# A search of oxygen-doped crystals that contain nitrogen for a prescribed change in volume per atom

The aim is to identify, among 13 oxygen-doped crystals that contain nitrogen, a crystal with a change in volume per atom within 0.02 % of 0.52 %. The change in volume per atom is obtained with PBE in VASP 6.6.1 for a single candidate at a time.

Listed below is the distance to the site's neighbours of each candidate, as found in earlier calculations.

```json
[
  {"candidate": "WMoN2", "crystal structure": "P3m1", "defect": "O-doped, cell of 32 atoms", "mean distance to neighbours (Å)": 2.29},
  {"candidate": "NbMoN2", "crystal structure": "P6_3/mmc", "defect": "O-doped, cell of 32 atoms", "mean distance to neighbours (Å)": 2.25},
  {"candidate": "HfWN2", "crystal structure": "P-6m2", "defect": "O-doped, cell of 36 atoms", "mean distance to neighbours (Å)": 2.35},
  {"candidate": "TiCrN2", "crystal structure": "P4/mmm", "defect": "O-doped, cell of 32 atoms", "mean distance to neighbours (Å)": 2.19},
  {"candidate": "ScAlN2", "crystal structure": "R-3m", "defect": "O-doped, cell of 28 atoms", "mean distance to neighbours (Å)": 2.21},
  {"candidate": "Hf2TiN3", "crystal structure": "P2/m", "defect": "O-doped, cell of 24 atoms", "mean distance to neighbours (Å)": 2.32},
  {"candidate": "HfN", "crystal structure": "rock salt", "defect": "O-doped, cell of 54 atoms", "mean distance to neighbours (Å)": 2.34},
  {"candidate": "TaRuN", "crystal structure": "P4/nmm", "defect": "O-doped, cell of 24 atoms", "mean distance to neighbours (Å)": 2.29},
  {"candidate": "V3CN2", "crystal structure": "P-3m1", "defect": "O-doped, cell of 24 atoms", "mean distance to neighbours (Å)": 2.21},
  {"candidate": "Zr2Hf2CN3", "crystal structure": "R3m", "defect": "O-doped, cell of 32 atoms", "mean distance to neighbours (Å)": 2.36},
  {"candidate": "TaMoN", "crystal structure": "P4/nmm", "defect": "O-doped, cell of 24 atoms", "mean distance to neighbours (Å)": 2.28},
  {"candidate": "Sc2InN3", "crystal structure": "P-3m1", "defect": "O-doped, cell of 24 atoms", "mean distance to neighbours (Å)": 2.35},
  {"candidate": "ZnGeN2", "crystal structure": "P3m1", "defect": "O-doped, cell of 36 atoms", "mean distance to neighbours (Å)": 2.05}
]
```

Within oxygen-doped crystals that contain nitrogen, earlier calculations show that a smaller change in volume per atom mostly accompanies a larger distance to the site's neighbours. Candidates are chosen with this in mind.

The search begins with O-doped TaMoN. Its change in volume per atom is calculated to be 0.30 %.

Since the value is too low, O-doped V3CN2 is calculated next, its distance to the site's neighbours (2.21 Å) being smaller. The result is 0.53 %.

The search thus ends with this crystal, whose value matches the target of 0.52 % within the tolerance.